Determination of the biaxial strain in the (110) plane required for a target volume per atom in NaTaSO2 (P4/mmm)

The aim was to identify the biaxial strain in the (110) plane at which NaTaSO2 (P4/mmm) has a volume per atom of 15.124 Å³, within 0.040 Å³. To this end, LDA calculations were carried out with VASP 6.6.1. The search is limited to the values -2, -1, 0, +1 and +2 %, at which calculations can be performed.

At 0 %, a value of 14.930 Å³ was obtained. The value obtained so far was too low. Since stretching a crystal usually gives it more volume, the search moved to +1 %, which gave 15.129 Å³.

Agreement within the tolerance was thereby reached after two runs, and the search was ended. Interpolation between the runs places a value of exactly 15.124 Å³ at about +0.97 %.